### Choosing the biaxial strain in the (0001) plane for a target volume per atom in Sb8TeSe3 (P3m1)

Our goal here: a volume per atom of 29.67 Å³ for Sb8TeSe3 (P3m1), within 0.02 Å³, by choosing the right biaxial strain in the (0001) plane. All runs are done with r2SCAN in VASP. Runs can only be done at the following settings: -3.6, -2.4, -1.2 and 0 %.

The first run, at -2.4 %, gives 29.46 Å³.

It helps to remember that stretching a crystal usually gives it more volume. Our value is too low, so -1.2 % is the next setting on the right side, and it gives 29.66 Å³. That falls within the tolerance, so the search is finished.